We sought to identify which of 13 crystals that contain arsenic has a longitudinal speed of sound of 5.91 km/s, to within 0.07 km/s, by calculating the longitudinal speed of sound of one candidate at a time with PET-OMAD-S in UPET.

The mean atomic mass of every candidate is known in advance and is given in the following table.

<table>
<tr><th>candidate</th><th>structure</th><th>mean atomic mass (u)</th></tr>
<tr><td>TiAs</td><td>NiAs type</td><td>61</td></tr>
<tr><td>Ca2As5P</td><td>Cm</td><td>61</td></tr>
<tr><td>ZnGeAs2</td><td>I-42d</td><td>72</td></tr>
<tr><td>AlGa2SbAs2</td><td>Pmn2_1</td><td>73</td></tr>
<tr><td>AlIn5As6</td><td>Cm</td><td>88</td></tr>
<tr><td>AlGaIn4As2P4</td><td>Cm</td><td>69</td></tr>
<tr><td>Al2GaAs2N</td><td>Imm2</td><td>48</td></tr>
<tr><td>AlGa2In3As6</td><td>P31m</td><td>80</td></tr>
<tr><td>Nb2Fe2SbAs</td><td>P-4m2</td><td>82</td></tr>
<tr><td>Al3Ga2InAs3P3</td><td>P1</td><td>54</td></tr>
<tr><td>AlGaIn8As4P6</td><td>P1</td><td>75</td></tr>
<tr><td>Al2GaAsP2</td><td>I-4m2</td><td>43</td></tr>
<tr><td>GaIn4Sb3AsP</td><td>Cm</td><td>100</td></tr>
</table>

In previous work on crystals that contain arsenic, crystals with a higher mean atomic mass were found for the most part to have a lower longitudinal speed of sound. This observation informed the order in which candidates were examined.

Ca2As5P was calculated first, with a longitudinal speed of sound of 4.29 km/s.

The result lies below the target. The next candidate, Al2GaAs2N, has a lower mean atomic mass (48 u) and gave 5.88 km/s.

This crystal thus satisfies the target of 5.91 km/s and concludes the search.